# Which of the crystals that contain gallium reaches the wanted effective hole mass

Which of 12 crystals that contain gallium has an effective hole mass of 0.16 mₑ, within 0.02 mₑ? The effective hole mass is calculated with PBE in VASP, one candidate at a time.

For each candidate, the band gap is already known from previous calculations. The table lists these values.

```
candidate      structure  band gap (eV)
Y5GaN6             P-6m2          0.883
Al4Ga3BN8             Pm          3.028
AlGa2In3P6            Cm          0.839
Sc5GaN6            P-6m2          1.012
Al3GaIn4As2P6         Pm          0.396
AlGaInP3            Imm2          1.358
Al2Ga2SiO8            Cm          3.162
LiGaTe2            I-42d          1.593
Al4GaIn2As7         Imm2          0.545
Ga3In2P5           I-4m2          0.916
AlGaIn2P4            R3m          0.818
AlGaO3              R-3c          2.850
```

Earlier results for crystals that contain gallium show that those with a larger band gap mostly have a larger effective hole mass. This guides the choice of the next candidate.

1. LiGaTe2 is calculated first. The result is 0.34 mₑ.
2. Since the value is too high, Sc5GaN6 is chosen next for its smaller band gap, 1.012 eV. It gives 0.30 mₑ.
3. The value lies above the target, so the next candidate needs a smaller band gap. Y5GaN6, with 0.883 eV, gives 0.29 mₑ.
4. The result is above the target. A crystal with a smaller band gap is next, AlGaIn2P4 at 0.818 eV, and it gives 0.19 mₑ.
5. Too high. The search moves to a smaller band gap and takes Al4GaIn2As7 (0.545 eV). Its result is 0.30 mₑ.
6. The result for Al4GaIn2As7 moved away from the target, against the rule of thumb. So the band gap is not all that counts. The search goes on. Since the value is too high, Al3GaIn4As2P6 is chosen next for its smaller band gap, 0.396 eV. It gives 0.16 mₑ.

This crystal is the one that was looked for, and the search ends after six runs.